### Finding the strain along [0001] under uniaxial stress that gives Ta4WN5 (P-6m2) the wanted density

For Ta4WN5 (P-6m2), I'm looking for the strain along [0001] under uniaxial stress that gives a density of 15.348 g/cm³ ± 0.020 g/cm³, using r2SCAN in VASP 6.6.1. For this check, the available settings are -2, -1, 0, +1 and +2 %, so the answer has to come from one of those.

Run 1 at -1 % comes out at 15.250 g/cm³. Stretching a crystal usually lowers its density. Given that the value is too low, -2 % is the sensible next setting, and it gives 15.336 g/cm³. Good enough. The search ends here, after two runs in total.